We look for a crystal among 8 crystals that contain gallium with a Debye temperature of 515 K, to within 20 K. Each candidate is calculated separately, using SevenNet-0+D3(BJ) in SevenNet.

The table below lists the mean atomic mass of each candidate, which is already known.

| candidate | structure | mean atomic mass (u) |
|---|---|---|
| Sc2AlGaO6 | Cm | 28.3 |
| AlGaIn2S6 | P-6m2 | 51.9 |
| AlGaSbAs | P3m1 | 73.3 |
| AlGaIn2Se6 | P-6m2 | 80.0 |
| AlGaIn2O6 | P-6m2 | 42.2 |
| GaAlN2 | P3m1 | 31.2 |
| Ga4GeSb2Te | Fmm2 | 90.3 |
| AlGa3In2N6 | P31m | 45.8 |

In earlier results for crystals that contain gallium, the Debye temperature has mostly been lower where the mean atomic mass is higher, so the mean atomic mass serves as a guide for picking candidates.

The search begins with GaAlN2, whose Debye temperature is 687 K. Since the value is too high, we pick AlGaIn2S6, whose mean atomic mass is higher at 51.9 u. The calculation gives 257 K. A straight line through the last two results puts the target at a mean atomic mass of about 39.5 u. Of the candidates left, AlGaIn2O6 comes nearest (42.2 u), and it gives 504 K. This is the crystal the search was looking for.